# The density of states near the Fermi level of films that contain niobium: locating a target value

The task is to find, among 11 films that contain niobium, a crystal whose density of states near the Fermi level is 1.4 states/eV per atom. A deviation of 0.1 states/eV per atom is allowed. The calculations use PBE in the unnamed plane-wave code, one crystal after another. From earlier calculations, each candidate has a known mean nearest-neighbour distance. The table gives them.

| candidate | crystal structure | film | mean nearest-neighbour distance (Å) |
|---|---|---|---|
| Nb2WCN2(11-20) | P3m1 | 4.4 Å | 2.092 |
| NbMo2CN2(11-20) | P3m1 | 4.4 Å | 2.072 |
| TaNb2N3(010) | Amm2 | 8.9 Å | 2.159 |
| HfTaNb2N4(11-20) | P3m1 | 7.5 Å | 2.108 |
| NbSiC2(11-20) | P3m1 | 8.0 Å | 1.924 |
| NbWMo2(010) | Cmm2 | 4.5 Å | 2.574 |
| YNbBe2Si2(11-20) | P-3m1 | 3.7 Å | 2.364 |
| Nb3Co8(100) | C2/m | 4.0 Å | 2.407 |
| TiNbO4(010) | Cmmm | 10.2 Å | 1.946 |
| HfNbW2C3(11-20) | R3m | 7.9 Å | 2.091 |
| TiNb3O8(010) | Cmmm | 6.9 Å | 1.942 |

What do earlier results tell us? For films that contain niobium, the density of states near the Fermi level is mostly higher when the mean nearest-neighbour distance is larger. We pick candidates with this in mind. The first candidate is HfTaNb2N4(11-20). Its density of states near the Fermi level comes out as 0.6 states/eV per atom. The value is below the target. The next candidate should have a larger mean nearest-neighbour distance. We take Nb3Co8(100), whose mean nearest-neighbour distance is 2.407 Å. The result is 1.3 states/eV per atom. For Nb3Co8(100) we get 1.3 states/eV per atom. This is close enough to 1.4 states/eV per atom. In total we made two runs.